### Hunting for a particular electron affinity among films that contain iodine

Which of 8 films that contain iodine has an electron affinity of 2.9 eV, to within 0.1 eV? To find out, the electron affinity is calculated for one candidate at a time with HSEsol in VASP. Before any of these values were calculated, the structures were relaxed using PBE.

The band gap of every candidate is known from earlier calculations and is listed here.

\begin{tabular}{lrrr}
\hline
candidate & crystal structure & film & band gap (eV) \\
\hline
KI(110) & CsCl type & 9.2 Å & 3.89 \\
CsTlI2(110) & – & 11 Å, Tl at the surface & 3.57 \\
BiSeI(010) & Pnma & 8.4 Å & 2.59 \\
CsRbI2(110) & – & 11 Å, Rb at the surface & 4.27 \\
CsPbI3(010) & Pnma & 9.8 Å & 3.50 \\
Y3C2I(11-20) & P-3m1 & 7.5 Å & 1.05 \\
CsI(110) & – & 11 Å, Cs at the surface & 4.38 \\
CsKI2(110) & – & 11 Å, K at the surface & 4.23 \\
\hline
\end{tabular}

Looking at earlier results for films that contain iodine, a larger band gap generally comes with a smaller electron affinity. This trend, limited to films that contain iodine, shapes the search.

Beginning with CsRbI2(110), we obtain an electron affinity of 1.8 eV. The last result is too low. Going to a smaller band gap means BiSeI(010), with 2.59 eV, and its result is 3.8 eV. A straight line through the last two points suggests a band gap near 3.35 eV. Of those left, CsPbI3(010) (3.50 eV) comes closest, and yields 2.9 eV. That settles it: this is the crystal that meets the target of 2.9 eV.